**Which of the films with (001) faces that contain oxygen reaches a chosen electron affinity**

Using PBE in VASP, we calculate the electron affinity of 10 films with (001) faces that contain oxygen one after the other until one reaches 1.98 eV within 0.08 eV.

Earlier calculations give the band gap of each candidate, as the following table lists.

| candidate | crystal structure | film | band gap (eV) |
|---|---|---|---|
| SiO2(001) | rutile | 5.4 Å | 4.12 |
| MnMoO4(001) | P2/c | 9.9 Å | 0.86 |
| SrMgO2(001) | Pnma | 11.4 Å | 2.68 |
| Zr3Ti3S4O8(001) | – | 8 Å, S at the surface | 1.46 |
| LiInO2(001) | I4_1/amd | 9.5 Å | 1.05 |
| KClO4(001) | Pnma | 7.4 Å | 5.48 |
| ScAl2InO6(001) | P2_1/c | 7.7 Å | 1.35 |
| Mg3Zn2O5(001) | Immm | 22.7 Å | 1.26 |
| WPbO4(001) | I4_1/a | 9.2 Å | 3.25 |
| NaTaO3(001) | Pnma | 11.1 Å | 3.00 |

The choice of the next candidate follows a trend seen in earlier results for films with (001) faces that contain oxygen: a larger band gap mostly comes with a smaller electron affinity.

1. For ScAl2InO6(001), our first candidate, the calculation yields 4.60 eV.
2. This result is too high, so we turn to a crystal with a larger band gap: KClO4(001), whose band gap is 5.48 eV. It gives 1.97 eV.

With this crystal the search reaches its goal. It takes two runs in all.